For ZnS (wurtzite), we look for the strain along [0001] under uniaxial stress at which the band gap comes to 2.60 eV, allowing 0.01 eV either way. We use MS2 in GPAW for each calculation. For this question, the runs are limited to -0.5, 0, +0.5 and +1 %. Other settings cannot be computed here.

The calculation at 0 % comes first and gives 2.57 eV. Since the value is too low and we do not yet know which way to go, we add a run at +0.5 %, which gives 2.54 eV. A straight line through the last two runs reaches the target at about -0.50 %. The nearest setting available is -0.5 %, and it gives 2.60 eV. That is close enough to the target of 2.60 eV, so the search stops here after three runs.